Calculations with PBEsol in VASP 6.6.1 locate the strain along [100] under uniaxial stress that brings the volume per atom of VNi2 (Immm) to 11.082 Å³, within 0.006 Å³. Values exist only at 0, +1.5, +3 and +4.5 %, with no intermediate settings.

The search starts at 0 %, with 10.989 Å³. The result is too low, and because stretching a crystal usually gives it more volume, the correction points toward +1.5 %. The run there gives 11.042 Å³.

A straight line through the last two runs reaches the target at about +2.6 %, and the nearest available setting, +3 %, gives 11.083 Å³. This is within the tolerance of the target, and the search ends.